We sought the biaxial strain in the (0001) plane at which the Fermi velocity of WMoN2 (P-6m2) reaches 5.978 ×10⁵ m/s, within 0.020 ×10⁵ m/s, using PBE calculations in FLEUR MaX-R8.1. Runs are available at -2, -1, 0, +1 and +2 % and at no other settings.

Starting at 0 %, we obtain 6.056 ×10⁵ m/s. The value is too high. A further run at +2 % was needed to determine the direction of the trend, and gives 5.891 ×10⁵ m/s. From the last two runs, a linear estimate puts the target at approximately +0.9 %. At +1 %, the closest available setting, the value is 5.986 ×10⁵ m/s. This meets the target within the tolerance, and the search is therefore complete.

The table below lists all the calculations described above in the order in which they were carried out.

| strain (%) | mean Fermi velocity (×10⁵ m/s) |
|---|---|
| 0 | 6.056 |
| 2 | 5.891 |
| 1 | 5.986 |